Biaxial strain in the (111) plane as a control on the strain normal to the plane of Y3ScCu4 (Im-3m)

Using PBE in the unnamed code, the biaxial strain in the (111) plane is varied until the strain normal to the plane of Y3ScCu4 (Im-3m) lies within 0.08 % of -0.42 %. Only the settings -1, -0.5, +0.5 and +1 % were available for the runs.

Starting at -1 %, the calculation gives 0.79 %. With the value too high, the choice of the next setting follows from the fact that a crystal that is stretched in a plane usually gets thinner across it. It is +0.5 %, with a result of -0.37 %. With this value inside the tolerance, the search stops after two runs.